Locating a desired defect formation energy among chromium vacancies

Among 13 chromium vacancies, we searched for one with a defect formation energy of 2.091 eV, within 0.200 eV, calculating the defect formation energy with r2SCAN in VASP for one candidate at a time. The following table lists the candidates together with their maximum shift of a host atom, taken from earlier calculations.

```
candidate   crystal structure                                      defect  max. shift of a host atom (Å)
ZrCr2             cubic Laves                Cr vacancy, cell of 23 atoms                          0.082
CrGaO3                    R3c                Cr vacancy, cell of 39 atoms                          0.204
Cr4AlCuSe8              F-43m                Cr vacancy, cell of 27 atoms                          0.186
Ti3CrN4                P4/mmm                Cr vacancy, cell of 31 atoms                          0.099
CrO2                 P4_2/mnm                Cr vacancy, cell of 23 atoms                          0.217
Cr2CoO4                spinel                Cr vacancy, cell of 27 atoms                          0.225
NaCrS2                   R-3m                Cr vacancy, cell of 27 atoms                          0.166
Cr4Se3S3                   R3  Cr vacancy (site 1 of 4), cell of 29 atoms                          0.095
CrSiTe3                     –         Cr vacancy, sheet, cell of 29 atoms                          0.185
CrB                      Cmcm                Cr vacancy, cell of 23 atoms                          0.049
ZnCr2Se4               spinel                Cr vacancy, cell of 27 atoms                          0.102
Cr                        bcc                Cr vacancy, cell of 31 atoms                          0.030
CrGeTe3                     –         Cr vacancy, sheet, cell of 29 atoms                          0.200
```

Among chromium vacancies, a larger maximum shift of a host atom had mostly gone with a higher defect formation energy in earlier results, and this was used to select the next candidate. The calculation for the Cr vacancy in CrO2, the first candidate, yielded 9.185 eV. This result was too high, so a crystal with a smaller maximum shift of a host atom was taken next: the Cr vacancy in CrB, with 0.049 Å, gave 2.222 eV. This crystal was accordingly the one sought, and no further candidates were examined after two runs.